# Finding the biaxial strain in the (0001) plane that gives Co2NiCu2 (R3m) a chosen density

Runs with EAM in LAMMPS are used to find the biaxial strain in the (0001) plane that brings the density of Co2NiCu2 (R3m) to 9.062 g/cm³, within 0.010 g/cm³. The choice is limited to -1.5, -1, -0.5 and 0 %, since runs are possible only there.

A first run at 0 % yields 8.868 g/cm³.

The value so far is too low. Since stretching a crystal usually lowers its density, the next setting is -1 %, which gives 8.997 g/cm³.

The last two runs, joined by a straight line, point to about -1.50 %. At -1.5 %, the nearest available setting, the value is 9.064 g/cm³.

The search therefore ends, since the result is within the tolerance.